Calculations with the unnamed code at the PBE level are employed to determine the share of Hg replaced by Zn at which the lattice parameter c of HgCdSe2 (Pmn2_1) equals 6.08 Å within 0.01 Å. In practice this question can only be addressed at 0, 25, 50, 75 and 100 %, since these are the only settings at which runs are possible.

The opening run is made at 100 % and returns 5.96 Å. A value that is too low at the very end of the range leaves only the settings on one side to be tried, and the search accordingly moved to 75 %, where the result was 6.02 Å.

On a linear estimate the target lies at about 50 %, and at 50 %, the nearest setting available, one obtains 6.08 Å. As this result falls within the tolerance around the target of 6.08 Å, the search stopped at this point.